This section looks for one among 11 films that contain aluminium with an ionisation energy of 5.108 eV, within 0.040 eV. Candidates are calculated one at a time with PBEsol in Quantum ESPRESSO 7.5. The following table collects known values. It lists the band gap of each candidate, as found in earlier calculations.

```
candidate           crystal structure                     film  band gap (eV)
Al3InN4(010)                       Cm                    4.8 Å           1.17
Al2BP3(100)                     I-4m2                    3.6 Å           1.31
ScAlN2(101)                  I4_1/amd                    7.7 Å           1.35
AlIn4P5(11-20)                    R3m                    4.1 Å           1.81
Al3SbAs2(010)                    Imm2                   12.4 Å           0.49
Al2In2AsN3(010)                    Cm                    5.3 Å           0.55
Al2SbP(11-20)                     R3m                    8.2 Å           0.84
AlGa3O6(100)                        –  12 Å, Al at the surface           2.57
Al3Ga3Sb2As3P(010)                 Cm                    6.1 Å           0.21
Al2BAs3(010)                        –  11 Å, As at the surface           0.52
GaAlP2(100)                    Pmn2_1                    7.7 Å           1.81
```

Earlier results for films that contain aluminium show that those with a larger band gap mostly have a higher ionisation energy. This guides the choice.

The first candidate is Al3SbAs2(010). Its ionisation energy comes out as 4.865 eV. This falls short of the target. The next crystal, Al2SbP(11-20), has a larger band gap of 0.84 eV. Its result is 5.161 eV. On a straight line through the last two points, the target lies at a band gap of about 0.78 eV. Al2In2AsN3(010), with 0.55 eV, is nearest among those left. Its result is 5.098 eV. So this crystal meets the target of 5.108 eV. The search stops.